## Search over pressure for a chosen birefringence of GaCuO2 (R-3m)

Goal: find the pressure that brings the birefringence of GaCuO2 (R-3m) to -0.3208, give or take 0.0020. Method: PBEsol, code: VASP. Calculations can be done at 0, 2.5, 5, 7.5 and 10 GPa, and at no other setting.

Our first setting is 0 GPa. It gives -0.2929. With the first run at an end of the range and its value too high, there is just one side left to search. Next in line is 2.5 GPa, giving -0.3028. Drawing a straight line through the last two points puts the target near 7.0 GPa. So we go to 7.5 GPa, which gives -0.3220. This is close enough to the target of -0.3208, and the search stops after three runs.